Searching among crystals that contain oxygen for a crystal with a target band gap

This experiment searches 10 crystals that contain oxygen for a band gap of 3.76 eV, allowing 0.10 eV either way. Each candidate is calculated separately with PBEsol, using GPAW. The mean atomic mass of each candidate is already known and is listed below.

\begin{tabular}{lrr}
\hline
candidate & structure & mean atomic mass (u) \\
\hline
Y3AlO6 & Cm & 39 \\
Ge3PbO8 & Immm & 46 \\
Ta3NbO8 & Immm & 64 \\
TaFePb2O6 & P4/mmm & 75 \\
SrZrO3 & P4/mbm & 45 \\
Sn2PbO3 & P2\_1/m & 82 \\
ZrTi3S7O & Cm & 40 \\
Sr2ZrSnO6 & P4mm & 48 \\
KInCu2O4 & Amm2 & 43 \\
FeNiBi2O6 & R3 & 63 \\
\hline
\end{tabular}

Earlier results for crystals that contain oxygen show that those with a higher mean atomic mass mostly have a smaller band gap. This guides the choice of the next candidate.

1. Starting with FeNiBi2O6, the calculated band gap is 0.00 eV.
2. The result lies below the target, which points to a lower mean atomic mass. The next candidate is Y3AlO6, with 39 u, and it gives 3.78 eV.

The result matches the target of 3.76 eV within the tolerance, and this crystal is the one sought. The search ends after two runs.